Locating the biaxial strain in the (0001) plane that yields a desired mean nearest-neighbour distance for WMoS4 (P-6m2)

For WMoS4 (P-6m2), we vary the biaxial strain in the (0001) plane until the mean nearest-neighbour distance matches 2.3913 Å to within 0.0020 Å, calculated with LDA in GPAW. The accessible settings are restricted to 0, +1.5, +3 and +4.5 %.

We start at 0 % and obtain 2.3812 Å. +3 % is chosen next because the value is too low and stretching a crystal usually moves its atoms apart. This run gives 2.4017 Å. The last two results, joined by a straight line, meet the target at roughly +1.5 %. At +1.5 %, the nearest setting, the calculation yields 2.3910 Å. The result is close enough to the target of 2.3913 Å, so no further runs are needed.